### Selecting a crystal from crystals that contain antimony by its mean nearest-neighbour distance

In this section I try to find which of 10 crystals that contain antimony has a mean nearest-neighbour distance of 2.726 Å to within 0.020 Å, calculating the mean nearest-neighbour distance of one candidate after another with PBE in GPAW.

The mean atomic mass of every candidate is already known and is listed in the table below.

```
candidate             mean atomic mass (u)
AlGaSbAs (Pm)                         73.3
Al3In3SbAs2P3 (P31m)                  65.8
Al8Sb3As5 (Cm)                        59.7
KSb2 (C2/m)                           94.2
ScAlSb2 (P3m1)                        78.9
AlGaIn4Sb3As3 (Cm)                    95.5
Cs6BiSb (P4/mmm)                     141.0
ScHf5FeSb2 (Amm2)                    137.4
NiSb2 (Pnnm)                         100.7
CsSbP2 (Fd-3m)                        79.2
```

Since earlier results for crystals that contain antimony show that a higher mean atomic mass generally comes with a larger mean nearest-neighbour distance, this was used as a guide in the search. The first calculation was done for KSb2, and the result is 3.131 Å. Because the last result is too high, AlGaSbAs was taken next, as its mean atomic mass of 73.3 u is lower, and the calculation gives 2.560 Å. From a linear estimate based on the last two results, the target lies at a mean atomic mass of about 79.4 u. I therefore chose CsSbP2, the nearest remaining candidate with 79.2 u, which gives 3.059 Å. According to a straight line through the last two results, a mean atomic mass of about 75.3 u should meet the target. The closest of the remaining crystals is ScAlSb2, with 78.9 u, which gives 2.738 Å. This is close enough to the target of 2.726 Å, so this crystal is the one that was sought, found after four runs.